**Screening crystals of four elements for a wanted volume per atom**

Among 15 crystals of four elements, we search for one with a volume per atom of 29.976 Å³ within 0.600 Å³, calculating each candidate separately with PBEsol in VASP. Below, the table lists the mean atomic mass of each candidate, which is already known.

```
candidate	structure	mean atomic mass (u)
InNi2SbO6	R3	45.0
HfFe2PbO6	R32	59.3
HfTiW2O8	P2/m	60.2
TiNbPC	R3m	45.9
AlInAg2Se4	I-42m	84.2
Li2BeSnS4	I-4	33.7
BaSrMn2O6	P4/mmm	43.1
VPbNO2	P4/mmm	60.8
HgSiB2C	Pmn2_1	52.5
Al2In3As4N	R3m	71.2
Li2MgZnH6	Fm-3m	11.0
Ga3In3Sb5P	Pm	99.5
Nd2GaAu2Bi	P-6m2	160.2
Y6Tl2SiC	Fm-3m	98.2
HfGe2SnO8	Cmm2	47.5
```

The choice was guided by earlier results for crystals of four elements, among which those with a higher mean atomic mass mostly also have a larger volume per atom.

The first candidate is Al2In3As4N, and its volume per atom comes out as 23.341 Å³. The value lies below the target. The next candidate, Ga3In3Sb5P, has a higher mean atomic mass of 99.5 u and gives 29.957 Å³. This crystal meets the target within the tolerance, which ended the search after two runs.